### Tuning the band gap of AlGa2N3 (Imm2) by means of the biaxial strain in the (001) plane

At what biaxial strain in the (001) plane does the band gap of AlGa2N3 (Imm2) reach 2.358 eV, to within 0.005 eV? This is answered with a series of rev-vdW-DF2 calculations in VASP 6.6.1. The permitted settings are fixed at 0, +0.5, +1 and +1.5 %, and no other values can be requested.

At 0 %, the initial run yields 2.385 eV. The first run used a setting at the end of the available range, and its result was too high. Only settings on one side therefore remain, and the next to try is +0.5 %, which gives 2.368 eV. Drawing a straight line through the two most recent points suggests about +0.79 %. The closest setting that can be used is +1 %, yielding 2.344 eV. Between +0.5 % and +1 %, which are neighbours among the available settings, the result passes through 2.358 eV without either run landing within the tolerance. The closest result is 2.368 eV, from +0.5 %. Interpolating linearly gives an estimate of about +0.71 %.

Each run discussed in this section appears in the table below, listed in the order in which it was made.

```
strain (%)  band gap (eV)
0                   2.385
0.5                 2.368
1                   2.344
```